## Selecting among crystals of space group P4/mmm by transverse speed of sound

Among 9 crystals of space group P4/mmm, we seek one with a transverse speed of sound of 3.06 km/s, allowing a deviation of 0.06 km/s. Each candidate is calculated separately with PBEsol, using the unnamed code.

The table below gives the mean atomic mass of each candidate, which was already known before the search began.

```
candidate  mean atomic mass (u)
AlInPt6                  164.04
TaRh                     141.93
Al3Ni2Rh                  50.21
Pb2SeS                   131.36
TaPt                     188.01
AlInIr6                  161.89
Ba2NbGaO6                 53.33
TaIr                     186.58
Al3RhIr2                  94.72
```

In earlier results for crystals of space group P4/mmm, a lower transverse speed of sound mostly appears together with a higher mean atomic mass, and the search used this relation to decide which candidates to calculate. The search starts with Ba2NbGaO6, whose transverse speed of sound comes out at 3.83 km/s. Since the value lies above the target, the search moves to a higher mean atomic mass and takes Pb2SeS (131.36 u), which yields 1.98 km/s. A straight line through the last two results puts the target at a mean atomic mass of about 85.81 u. Of the candidates left, Al3RhIr2 comes closest, with 94.72 u, and gives 3.16 km/s. The search therefore closed without finding a suitable crystal. Both the rule that guided it and the values obtained so far suggest a mean atomic mass between 94.72 u and 131.36 u, yet none of the candidates still untried lies within those bounds. The value for Al3RhIr2, 3.16 km/s, was the closest one reached.